### Candidates from films that contain tellurium with a prescribed electron affinity

This section describes a search among 14 films that contain tellurium for an electron affinity of 3.04 eV (tolerance 0.04 eV). Candidates were calculated sequentially with HSE06 in VASP 6.6.1. Prior to these calculations, the geometries were optimised with PBE. Earlier calculations provide the band gap for every candidate. These values are collected in the following table.

| candidate | crystal structure | film | band gap (eV) |
|---|---|---|---|
| Sc2GeTe2Se2(100) | Imm2 | 8.5 Å | 1.122 |
| Mg5Te2S3(100) | I-4m2 | 8.6 Å | 2.969 |
| MgCd4TeS4(100) | I-4m2 | 8.6 Å | 1.953 |
| Mg4TeSe3(11-20) | R3m | 4.3 Å | 3.735 |
| CdTe(110) | zinc blende | 7.0 Å | 2.232 |
| Sn3Te2Se(11-20) | P-3m1 | 4.5 Å | 1.472 |
| NaBiTeSe(11-20) | R3m | 4.4 Å | 2.425 |
| MgHg2Te2Se(100) | I-4m2 | 4.6 Å | 1.970 |
| GeSnSb2Te5(010) | Cm | 6.2 Å | 1.057 |
| Pb5Te2Se3(100) | C2/m | 19.4 Å | 1.032 |
| GeTe(11-20) | R3m | 6.3 Å | 1.003 |
| Zn3TeSeS(11-20) | P3m1 | 8.2 Å | 2.733 |
| HgZnTe2(11-20) | P3m1 | 9.0 Å | 1.876 |
| Pb2TeSe(11-20) | R-3m | 9.0 Å | 1.577 |

For films that contain tellurium, earlier calculations indicate that the electron affinity is mostly smaller where the band gap is larger. This relation informed the order in which candidates were examined.

The first candidate is CdTe(110), for which the electron affinity comes out at 3.55 eV.

This is too high, so a crystal with a larger band gap was chosen next: Mg5Te2S3(100), with a band gap of 2.969 eV. It gives 3.02 eV.

This is the crystal sought, identified after two runs.